Search over 10 crystals that contain cadmium for an elastic constant C11 of 138.9 GPa, to within 2.0 GPa. Calculations: PET-OMat-S+D3(BJ) in UPET 0.3.1, one crystal at a time.

Mean nearest-neighbour distance for each candidate, from earlier calculations:

```
candidate   structure  mean nearest-neighbour distance (Å)
Sc4CdAs4S         R3m                               2.5705
Zn3CdSeS3         R3m                               2.3813
Zn3Cd3Te5S       P3m1                               2.6328
CsCdP          P4/nmm                               2.9962
Rb4CdAsP          R3m                               3.0278
Zn2CdTe2Se       P3m1                               2.5837
Ga2CdSnAs4      I-42m                               2.5209
Cd2HgTe3        I-4m2                               2.8277
ZnCdO2           P3m1                               2.0345
Cd4Te2SeS         R3m                               2.6694
```

Past results for crystals that contain cadmium: where the mean nearest-neighbour distance is larger, the elastic constant C11 is mostly lower. Choosing candidates on that basis.

Run 1: CsCdP, with an elastic constant C11 of 57.7 GPa.

That is below the target. Moved to a smaller mean nearest-neighbour distance with Zn3CdSeS3, at 2.3813 Å. Result: 111.4 GPa.

A straight line through the last two results puts the target at a mean nearest-neighbour distance of about 2.0664 Å. Nearest of those left is ZnCdO2, at 2.0345 Å, and it gives 137.8 GPa.

Match found: this is the crystal that was looked for. Search closed.